### Determination of the pressure at which La4InSi4Sn (P4/m) reaches a specified lattice parameter c

The following runs, performed with PBE in the unnamed code, seek the pressure that brings the lattice parameter c of La4InSi4Sn (P4/m) to 4.4241 Å, with a tolerance of 0.0020 Å. Calculations are available only at the following settings: 0, 1.5, 3, 4.5 and 6 GPa.

A first calculation at 0 GPa returns 4.4568 Å. So far the result is too high. It is known that pressure usually shortens the lattice parameters. The search therefore moves to 3 GPa, which yields 4.4398 Å. A straight line through the last two runs reaches the target at about 5.8 GPa. The nearest available setting is 6 GPa, which gives 4.4227 Å. The deviation from the target is within the tolerance, and the search stops here.